**Picking out one of the crystals that contain cadmium by its band gap**

Suppose we want a crystal with a band gap of 3.339 eV, give or take 0.070 eV, among 11 crystals that contain cadmium. We calculate the band gap of the candidates one by one with PBE0@PBE, using GPAW. Before these calculations, the structures had been relaxed with another method, PBE.

For each candidate we already know the mean atomic mass, as the following table shows.

| candidate | mean atomic mass (u) |
|---|---|
| CdHgS2 (P3m1) | 94.3 |
| ZnGa2Cd2GeO8 (Cm) | 45.0 |
| Al2GaInCd2O8 (Pm) | 42.2 |
| ZnCd2Se3 (P3m1) | 87.9 |
| Cd3Se2S (Cmc2_1) | 87.9 |
| ZnCdGeSnO6 (R3) | 46.5 |
| Cd6TeSe2S3 (P31m) | 88.0 |
| ZnCdSn2O6 (R3) | 51.1 |
| ZnCd3HgTe5 (R3m) | 124.1 |
| Cd6Te5Se (P31m) | 116.0 |
| Al2Cd3SnO8 (Cm) | 45.6 |

For crystals that contain cadmium, earlier results show that the mean atomic mass and the band gap mostly move in opposite directions, so that a higher mean atomic mass goes with a smaller band gap. We used this trend to pick the next candidate.

The calculation for Cd6Te5Se, the first candidate, gives 1.926 eV.

This is too low, so we next take a crystal with a lower mean atomic mass: ZnCdSn2O6, whose mean atomic mass is 51.1 u. It gives 3.382 eV.

This crystal is therefore the one we set out to find, with 3.339 eV as the target, and no further candidates needed checking.